For HfO2 (P4_2/nmc), we look for the share of Hf replaced by Zr that brings the bulk modulus to 194.9 GPa, within 0.8 GPa. Each setting is calculated with PBEsol, using VASP 6.6.1. The available settings are 0, 25, 50, 75 and 100 %. Runs at other values are not possible.

A first calculation at 25 % gives 202.4 GPa. This is too high, and one run does not show which way to go, so a second run is made at 0 %. It gives 206.7 GPa. The linear estimate from the last two runs is about 69 %. The nearest setting that can be used is 75 %. It gives 194.5 GPa. With this, the target 194.9 GPa is met within the tolerance. The search is complete.